The band gap was to come to 2.590 eV, within 0.100 eV, for one of 11 crystals of 5 elements. The candidates were calculated singly with revPBE in FLEUR. Before these calculations, the structures had been relaxed with PBEsol. The table below lists the known mean atomic mass of each candidate.

| candidate | mean atomic mass (u) |
|---|---|
| Ti2CoNiPd2Si2 (Pm) | 60.30 |
| BaSrZnTeO6 (F-43m) | 51.39 |
| CoNiPd2Si2Ge2 (Pm) | 66.49 |
| Hf3WMo2C3N3 (P31m) | 82.44 |
| BaSrTiSnO6 (P4mm) | 48.75 |
| ZrHfTi2Si4Ge4 (C2) | 64.03 |
| BaSrZrPbO6 (F-43m) | 61.94 |
| BaSrHfTiO6 (F-43m) | 54.73 |
| CaScBiTe2Se2 (P2/m) | 101.02 |
| BaSrZrSnO6 (F-43m) | 53.09 |
| CoNiPd2Si2Sn2 (Pm) | 78.01 |

Previous results for crystals of 5 elements indicated that the band gap mostly fell as the mean atomic mass rose, those with a higher mean atomic mass having a smaller band gap. The search followed this.

The calculation for Hf3WMo2C3N3, taken first, gave 0.000 eV. Too low, so the search moved to a lower mean atomic mass, choosing BaSrHfTiO6 at 54.73 u. It gave 2.582 eV. This one fell within the tolerance and was taken as the result of the search for 2.590 eV.